Volume per atom of Si9Sn7 (R3m) as a function of biaxial strain in the (0001) plane

At which biaxial strain in the (0001) plane does the volume per atom of Si9Sn7 (R3m) equal 25.4 Å³, within 0.1 Å³? The question is answered by PBEsol calculations in VASP 6.6.1. The admissible settings for a run are limited to -4.5, -3, -1.5 and 0 %.

The first run, at 0 %, gives 26.0 Å³. At this stage the result was too high. It is known that stretching a crystal usually gives it more volume. Accordingly, the search moved to -1.5 %, where the calculated value was 25.4 Å³. This satisfies the tolerance. In total the search comprised two runs.